**Target bulk modulus: a search among crystals that contain aluminium**

Goal: find among 9 crystals that contain aluminium one with a bulk modulus of 180 GPa within 5 GPa. Candidates are calculated one after another using PET-OMat-S in UPET 0.3.1. The following table gives the formation energy of each candidate. All values come from earlier calculations.

| candidate | formation energy (eV/atom) |
|---|---|
| Al4Ni2AgIr (P4/mmm) | -0.5163 |
| Al4AuPd (Cccm) | -0.3919 |
| Al2Ga2Sb3As (C2) | -0.1966 |
| Al5BiSb4 (R3m) | -0.0939 |
| AlGa3SbAsP2 (Pm) | -0.3129 |
| Al4NiPt2Ru (Pmmm) | -0.8441 |
| Zn3Al3As2PS3 (Cm) | -0.6778 |
| AlGa4InN6 (Cm) | -0.5444 |
| Al2GaTlSb4 (P-4m2) | -0.0598 |

The search relies on earlier results for crystals that contain aluminium. In these, the bulk modulus is mostly lower where the formation energy is higher.

The search starts with Al5BiSb4, which gives 46 GPa. That is too low. Next comes a crystal with a lower formation energy: Al4NiPt2Ru, at -0.8441 eV/atom. It gives 182 GPa. This crystal fits. The search is complete after two runs.